# A hunt through crystals of three elements for a given Young's modulus

Candidate by candidate, PET-OMAD-S calculations in UPET 0.3.1 test 8 crystals of three elements for a Young's modulus within 9.0 GPa of 62.7 GPa.

Each candidate's mean nearest-neighbour distance comes from earlier calculations and appears in the table below.

| candidate | structure | mean nearest-neighbour distance (Å) |
|---|---|---|
| BaAl2Ga2 | Cmm2 | 2.79 |
| KNa7Se4 | P-43m | 2.96 |
| TaMoSi | Fmmm | 2.55 |
| ZrCO4 | I4_1/amd | 1.52 |
| Y4CuIr3 | Im-3m | 2.94 |
| Y3Mg2Sn | P-3m1 | 3.15 |
| HfTa3C4 | P4/mmm | 2.22 |
| Ti2TaRu3 | P4/mmm | 2.66 |

In earlier results for crystals of three elements, candidates whose mean nearest-neighbour distance is larger mostly have a Young's modulus that is lower. This guides which one the search tries.

The first candidate is KNa7Se4, and its Young's modulus comes out at 29.4 GPa.

To raise the value, we try BaAl2Ga2, with a mean nearest-neighbour distance of 2.79 Å, which is smaller. It returns 68.0 GPa.

This is the crystal the search is after, found after two runs.